Setting the mean nearest-neighbour distance of Ga2InAs3 (I-4m2) through control of biaxial strain in the (001) plane

This section determines the biaxial strain in the (001) plane at which the mean nearest-neighbour distance of Ga2InAs3 (I-4m2) reaches 2.54 Å, within 0.01 Å. The answer is obtained from PBE+D3(BJ) calculations in SIESTA. The available runs are restricted to the settings -1.2, 0, +1.2 and +2.4 %.

A first calculation at 0 % gives 2.51 Å. As the current value is too low and stretching a crystal usually moves its atoms apart, the search moves to +2.4 %. The result there is 2.54 Å. This lies within the tolerance, and the search is complete after two runs.